Among 12 crystals of space group C222_1, which one has a band gap of 2.994 eV, within 0.200 eV? PBEsol calculations in VASP 6.6.1 are run for one candidate at a time. From earlier calculations, the candidates have the following values of formation energy.

```
candidate  formation energy (eV/atom)
MgZnHgTe3                      -0.437
LaSb3O9                        -1.579
SiO2                           -2.883
LaGaSb2                        -0.722
Ba2SiGe3                       -0.504
CsCuBr3                        -1.070
Ba2Si3Ge                       -0.423
CsLaSi4                        -0.168
Si3GeC2                         0.144
Ga2InN3                        -0.390
AlGaInAs3                      -0.298
NaLiAl2O4                      -2.692
```

For crystals of space group C222_1, earlier results indicate that the band gap is mostly smaller where the formation energy is higher. The search uses this to decide which candidate to try.

Starting with Ba2Si3Ge gives a band gap of 0.000 eV. Too low, so the search moves to a lower formation energy. LaSb3O9 has -1.579 eV/atom and gives 1.627 eV. The last two results, joined by a straight line, point to a formation energy of about -2.550 eV/atom. NaLiAl2O4, at -2.692 eV/atom, is the closest left. It gives 4.055 eV. No match found. Going by the results so far and the search rule, the wanted crystal should have a formation energy from -2.692 eV/atom to -1.579 eV/atom. No untried candidate has a formation energy in this range. The closest result was 4.055 eV, for NaLiAl2O4.